Using PBEsol in VASP, the density of PbO2 (Pa-3) is calculated at several values of the biaxial strain in the (001) plane until it comes to 10.274 g/cm³, within 0.009 g/cm³. The calculations are limited to -1, -0.5, 0, +0.5 and +1 %, and no other settings are possible.

We start at 0 % and obtain 10.209 g/cm³. Current value: too low. Because stretching a crystal usually lowers its density, the search moves toward -0.5 %. Result: 10.255 g/cm³. Not far enough yet. The next setting, -1 %, lies further in the same direction and gives 10.302 g/cm³. Since -1 % and -0.5 % are adjacent settings and the target 10.274 g/cm³ lies between their results, the search cannot go further. Neither result is within the tolerance. The closer is -0.5 %, giving 10.255 g/cm³. A linear estimate between the two places the target at roughly -0.70 %.